Among 9 crystals of space group C2, the aim is to find one with a formation energy of -0.69 eV/atom, within 0.06 eV/atom. The formation energy is calculated with PBEsol in VASP, one candidate at a time.

For each candidate, earlier calculations provide the mean nearest-neighbour distance. They are summarised below.

\begin{tabular}{lr}
\hline
candidate & mean nearest-neighbour distance (Å) \\
\hline
AlGaIn2BSb5 & 2.521 \\
AlIn3Sb2As2 & 2.590 \\
CuPt & 2.634 \\
SiS2 & 2.136 \\
K2Hg3Si2S8 & 2.327 \\
Hf2Si3Ge & 2.639 \\
Ga2In4Sb3As2P & 2.542 \\
CsLiMn3O6 & 1.976 \\
Y2TaNbO8 & 1.959 \\
\hline
\end{tabular}

Among crystals of space group C2, the mean nearest-neighbour distance and the formation energy mostly rise together, according to earlier results. The search uses this relation. First, AlGaIn2BSb5 is examined. Its formation energy is 0.09 eV/atom. Since the result is too high, a candidate with a smaller mean nearest-neighbour distance is chosen. K2Hg3Si2S8 has a mean nearest-neighbour distance of 2.327 Å and gives -0.69 eV/atom. It meets the target of -0.69 eV/atom within the tolerance. The search ends after two runs.